Our candidates are 8 films with (110) faces that contain antimony. The goal is an ionisation energy of 4.95 eV, within 0.03 eV. Each calculation uses PBE in GPAW 26.7.0 and covers one crystal. Before these calculations, the structures had been relaxed with PBEsol.

From earlier calculations, each candidate has a known band gap. The table collects them.

```
candidate,crystal structure,film,band gap (eV)
In5Bi2Sb3(110),–,"12 Å, Bi at the surface",0.5
GaSb(110),zinc blende,10.8 Å,0.5
In5Sb2As3(110),–,"11 Å, Sb at the surface",0.4
Li3Sb(110),Fm-3m,6.9 Å,0.6
Si4SbN3O2(110),–,"9 Å, Sb at the surface",0.7
InSb(110),–,"12 Å, Sb at the surface",0.6
AlSb(110),zinc blende,4.4 Å,1.4
Ga2BiSb(110),–,"9 Å, Sb at the surface",0.4
```

Among films with (110) faces that contain antimony, a larger band gap mostly goes with a higher ionisation energy, according to earlier results. That helps us pick the next candidate.

Our first calculation is for Ga2BiSb(110). It gives 4.23 eV.

That is too low. So next we pick a crystal with a larger band gap: AlSb(110), at 1.4 eV. It gives 4.94 eV.

It meets the target within the tolerance. We have found our crystal.